**The Young's modulus across crystals of space group Cmcm: locating a target value**

The target is a Young's modulus of 30.4 GPa ± 6.0 GPa. Among 8 crystals of space group Cmcm, candidates are calculated one by one using PET-OMat-S (UPET). From earlier calculations, the candidates have the following mean nearest-neighbour distances:

| candidate | mean nearest-neighbour distance (Å) |
|---|---|
| K4As3 | 3.03 |
| MnFe2Co | 2.41 |
| CaSi6 | 2.49 |
| AlSb | 2.79 |
| K4Bi3 | 3.43 |
| Fe2CoNi | 2.43 |
| K4Sb3 | 3.31 |
| Ni3SiGe | 2.33 |

Previous results for crystals of space group Cmcm establish a tendency for the Young's modulus to be lower where the mean nearest-neighbour distance is larger. The search makes use of this. Initial candidate: MnFe2Co, with 311.9 GPa. Since the result is too high, the next candidate has a larger mean nearest-neighbour distance. K4Bi3, with 3.43 Å, gives 18.6 GPa. Assuming a straight line through the last two results, the target lies at a mean nearest-neighbour distance of about 3.39 Å. K4Sb3 (3.31 Å) is closest and yields 22.1 GPa. Linear estimate: mean nearest-neighbour distance of about 3.03 Å. Among the remaining candidates, K4As3 (3.03 Å) is nearest and yields 25.5 GPa. This is the crystal that was sought, and the search ends.